## Selecting one of the films with (010) faces by its ionisation energy

The aim is to find, among 10 films with (010) faces, one whose ionisation energy is 5.666 eV within 0.100 eV. Candidates are done one at a time, with r2SCAN in GPAW 26.7.0. Earlier calculations give the band gap for each candidate. They are listed below.

```
candidate,crystal structure,film,band gap (eV)
AlGa2As3(010),Imm2,6.0 Å,0.60
RuAs4(010),P2_1/c,10.2 Å,0.24
AlIn2Sb3(010),Imm2,13.6 Å,1.07
Al4GaAs5(010),Cm,8.0 Å,1.49
Al2InSb3(010),Imm2,13.3 Å,0.86
TiGeO4(010),Cmmm,12.9 Å,1.74
Al4AsP3(010),Cm,9.8 Å,1.32
CsGeBr2Cl(010),Cm,16.0 Å,2.60
HfSnO4(010),P2_1/c,9.6 Å,3.07
CaH2(010),Pnma,3.6 Å,4.09
```

In films with (010) faces, band gap and ionisation energy mostly rise together, according to earlier results. So a larger band gap points to a higher ionisation energy. This guides the choice.

The first candidate is CsGeBr2Cl(010). Its ionisation energy comes out at 5.801 eV.

The result lies above the target. Next is Al4GaAs5(010), with a smaller band gap of 1.49 eV. It gives 5.585 eV.

This meets the target. Al4GaAs5(010) has 5.585 eV, against 5.666 eV.